Finding the shear strain between [110] and [001] that gives C (diamond) the wanted minimum direct gap

At which shear strain between [110] and [001] does the minimum direct gap of C (diamond) reach 5.592 eV, within 0.030 eV? I answer this question with GFN1-xTB calculations in tblite 0.8.0. I can only run the calculation at the following settings: 0, +1.5, +3 and +4.5 %.

At 0 % the calculation gives 6.040 eV. My first run used a setting at the end of the range, and its value came out too high. Only settings on one side remain, so I try +3 % next, which gives 5.599 eV. That meets the tolerance, and the search is complete.